This section searches 12 films that contain potassium for an electron affinity of 0.91 eV, with a tolerance of 0.10 eV. The electron affinity is calculated for each candidate in turn, with r2SCAN in GPAW 26.7.0. The table below lists the band gap of every candidate, taken from earlier calculations.

| candidate | crystal structure | film | band gap (eV) |
|---|---|---|---|
| KMgBi(100) | P4/nmm | 12.2 Å | 0.843 |
| KAlMo2O8(10-10) | P-3m1 | 9.7 Å | 0.654 |
| KCdSb(100) | P4/nmm | 14.4 Å | 0.673 |
| KCl(110) | rock salt | 8.8 Å | 5.151 |
| RbK2Cl3(010) | Immm | 12.7 Å | 5.636 |
| KBrO3(11-20) | R3m | 5.9 Å | 4.948 |
| CsKF2(110) | P4/mmm | 11.4 Å | 5.223 |
| KSnAs(10-10) | P6_3mc | 7.1 Å | 0.487 |
| KYS2(11-20) | R-3m | 6.1 Å | 2.168 |
| K5Br2Cl3(100) | C2/m | 13.3 Å | 4.460 |
| KHgAs(11-20) | P6_3/mmc | 6.8 Å | 0.461 |
| KSeCN(010) | Pbcm | 16.7 Å | 4.187 |

For films that contain potassium, earlier results suggest that the electron affinity is mostly smaller where the band gap is larger. The choice of candidates follows this trend. The calculation for KBrO3(11-20), the first candidate, gives 1.97 eV. To bring the value down, a crystal with a larger band gap is chosen: RbK2Cl3(010), at 5.636 eV. It gives 0.79 eV. A linear estimate places the target at a band gap of about 5.566 eV. The nearest candidate still available is CsKF2(110), with 5.223 eV, and its result is 0.32 eV. The result for CsKF2(110) moved away from the target, against the rule of thumb, so the band gap is not all that counts. The search continues. Since the value is too low, the search turns to a smaller band gap, choosing KCl(110) (5.151 eV). It gives 0.95 eV. This crystal is the one that was looked for, so the search ends after four runs.